For ZrHfTi2W8 (P3m1), the biaxial strain in the (0001) plane is adjusted until the density comes to 14.492 g/cm³, within 0.040 g/cm³. The density is calculated with r2SCAN in the unnamed plane-wave code. Runs are available only at -2.4, -1.2, 0, +1.2 and +2.4 %.

The search starts at 0 %. The result is 14.287 g/cm³. The last result was too low. The next setting was chosen on the side indicated by a known effect. That effect is that stretching a crystal usually lowers its density. With −2.4 %, the value is 14.668 g/cm³.

From a straight line through the last two runs, the target lies at about −1.3 %. At −1.2 %, the nearest setting, the result is 14.477 g/cm³. The target of 14.492 g/cm³ is reached within the tolerance. The search ends here after three runs.